The question is which of 14 crystals of three elements has a mean nearest-neighbour distance of 2.22 Å, to within 0.06 Å. The mean nearest-neighbour distance is calculated for one candidate at a time with r2SCAN in the unnamed plane-wave code. The mean atomic mass is available for all the candidates, as follows.

\begin{tabular}{lrr}
\hline
candidate & structure & mean atomic mass (u) \\
\hline
Ba5Br8Cl2 & P4/n & 93.12 \\
InNiSn & I4/mmm & 97.41 \\
La6LuSc & Pmm2 & 131.67 \\
Ti2VC3 & P-3m1 & 30.45 \\
ZnSiN2 & P2\_1/c & 30.37 \\
HfSiO4 & P2 & 45.10 \\
TiAlAg2 & P4/mmm & 72.65 \\
ZnCu2Ag & Heusler & 75.09 \\
Nb4CN3 & P-6m2 & 53.21 \\
Ti2AlRu & P3m1 & 55.95 \\
TiNbPd14 & Cmmm & 101.92 \\
Zr3VC4 & Cmmm & 46.58 \\
HfV3N4 & P4/mmm & 48.42 \\
YTiGa & P4/nmm & 68.83 \\
\hline
\end{tabular}

The choice is steered by earlier results for crystals of three elements, in which mean atomic mass and mean nearest-neighbour distance mostly rise together, a higher mean atomic mass going with a larger mean nearest-neighbour distance.

Starting with YTiGa: 2.84 Å. Since that is too high, Ti2VC3 is run next for its lower mean atomic mass (30.45 u). It gives 2.12 Å. That is too low, so a crystal with a higher mean atomic mass is next: HfSiO4, whose mean atomic mass is 45.10 u. It gives 1.71 Å. With HfSiO4 the value moved away from the target rather than towards it, which shows that mean atomic mass is not the whole story. The search continues. Since that is too low, Ti2AlRu is run next for its higher mean atomic mass (55.95 u). It gives 2.63 Å. Linear estimate from the last two results: a mean atomic mass of about 51.11 u. The closest remaining candidate is Nb4CN3, at 53.21 u, which gives 2.20 Å. This crystal meets the target of 2.22 Å, so no further candidates need checking.